## Which of the crystals that contain cadmium has the wanted formation energy

We look among 13 crystals that contain cadmium for one whose formation energy is -0.697 eV/atom, to within 0.050 eV/atom. Each candidate is calculated separately with PBE in the unnamed plane-wave code.

The mean atomic mass is known for all candidates. Here it is:

| candidate | structure | mean atomic mass (u) |
|---|---|---|
| CdHg2 | I4/mmm | 171.20 |
| Zn2Cd2SeS3 | P3m1 | 66.34 |
| Zn4Cd2Se3S3 | Cm | 68.29 |
| Ba4TlCdSn2 | R-3m | 137.94 |
| MgZnCdTe3 | P3m1 | 97.48 |
| Ba4Zn3CdSe4O4 | Pm | 77.36 |
| Cd6As3P | R-3m | 93.02 |
| Mg2ZnCd4HgTe8 | Imm2 | 111.56 |
| Mn3CdTe4 | P-3m1 | 98.45 |
| ZnCdPt2 | P4/mmm | 141.99 |
| Zn5CdO6 | Cm | 44.61 |
| SrCd2As2 | P-3m1 | 92.46 |
| Cd5TeSe3S | Imm2 | 95.86 |

Earlier results for crystals that contain cadmium show that those with a higher mean atomic mass mostly have a higher formation energy. That guides the choice here. CdHg2 first. Its formation energy is 0.037 eV/atom. The result is above the target, so we move to a lower mean atomic mass. Mg2ZnCd4HgTe8 has 111.56 u and gives -0.522 eV/atom. On a straight line through the last two points, the target needs a mean atomic mass of roughly 92.89 u. Nearest among those left: Cd6As3P, at 93.02 u. It gives 0.075 eV/atom. The rule of thumb fails for Cd6As3P: its result moves away from the target. The mean atomic mass is not the whole story, and we keep going. Since that is too high, we pick a crystal with a lower mean atomic mass, namely Zn5CdO6 at 44.61 u. It gives -1.332 eV/atom. Linear estimate from the last two results: a mean atomic mass of about 66.46 u. The closest remaining candidate is Zn2Cd2SeS3 (66.34 u). Result: -0.674 eV/atom. That matches the target of -0.697 eV/atom, so this crystal is the one, found after five runs.